### Matching a required density among crystals that contain lithium

Task: find which of 14 crystals that contain lithium has a density of 8.9 g/cm³, within 0.4 g/cm³. Density is calculated one candidate at a time with LDA in VASP 6.6.1.

Each candidate's mean atomic mass is known in advance:

```
candidate	mean atomic mass (u)
Li3AlGa2O6 (C2/m)	24
KLiTaNbO6 (R3)	42
NaLiTa2O6 (Cmmm)	49
LiBiF4 (R-3m)	49
Li2TaVO6 (C2/m)	34
LiAuSn2 (P-3m1)	110
CaLiHfNbO6 (F-43m)	41
LiGaSe2 (P-3m1)	59
Li2CuBi (Heusler)	72
Li2S (antifluorite)	15
LiPt7 (Fm-3m)	172
Li2Ga (Cmcm)	28
LiCdNi4Au2 (Pmmm)	94
LiAg3 (Fmmm)	83
```

Among crystals that contain lithium, a higher mean atomic mass has mostly gone with a higher density in earlier results. The search uses this to choose candidates.

1. First run: LiPt7, giving 19.8 g/cm³.
2. The result is above target. Next is LiGaSe2, with a lower mean atomic mass of 59 u, giving 5.3 g/cm³.
3. A straight line through the last two results puts the target at a mean atomic mass of about 87 u. Closest among those left is LiAg3 (83 u), which gives 8.9 g/cm³.

The result lies within the tolerance, so the search stops at this crystal.